### On the biaxial strain in the (001) plane required for a given in-plane stress of La2AlGaO6 (C2/m)

The question considered here is which biaxial strain in the (001) plane gives La2AlGaO6 (C2/m) an in-plane stress of −4.58 GPa, to within 0.40 GPa. It is answered with LDA calculations carried out in VASP 6.6.1. The set of settings at which calculations were possible is limited to -1, -0.5, +0.5 and +1 %.

The first calculation, at +0.5 %, gives 2.03 GPa. Given that the present result is too high, and given that more stretching needs more tensile stress, the appropriate next setting is −0.5 %. It gives −2.11 GPa. A linear estimate from the last two runs places the target near −1.10 %. The closest setting that can be used is −1 %, and there the value is −4.31 GPa. This lies within the tolerance around the target of −4.58 GPa, and the search ends after three runs.